Selecting among crystals of space group P3m1 by band gap

Which of 11 crystals of space group P3m1 has a band gap of 1.696 eV, within 0.080 eV? The band gap is calculated with HSE06@PBE in GPAW, one candidate at a time. Structures used here come from an earlier relaxation with PBE+D3(BJ).

The mean atomic mass is already known for each candidate:

| candidate | mean atomic mass (u) |
|---|---|
| Mo2Te2SeS | 93.02 |
| ZrHf2Se5S | 97.24 |
| CdI2 | 122.07 |
| W2TeS3 | 98.58 |
| PtSn2SeS5 | 74.64 |
| ZnCdBrCl3 | 60.67 |
| ZrHfSnS6 | 64.53 |
| LiPO2 | 17.48 |
| Al8Se7S | 50.04 |
| Sn3Se5S | 87.01 |
| Sn3SeS5 | 66.16 |

For crystals of space group P3m1, earlier results link the mean atomic mass to the band gap: where the mean atomic mass is higher, the band gap is mostly smaller. The choice of candidates follows this.

A first calculation for W2TeS3 yields 1.020 eV. The target lies above this value, so PtSn2SeS5, at a lower mean atomic mass of 74.64 u, is calculated next: 1.128 eV. With the value too low, the next candidate is ZnCdBrCl3, with a lower mean atomic mass (60.67 u). It yields 4.286 eV. A straight line through the last two results puts the target at a mean atomic mass of about 72.13 u. Sn3SeS5 comes nearest among those left, at 66.16 u, and gives 1.443 eV. Since the value is below the target, ZrHfSnS6 is chosen for its lower mean atomic mass of 64.53 u. Its result is 1.744 eV. This is the crystal that was looked for, and the search ends.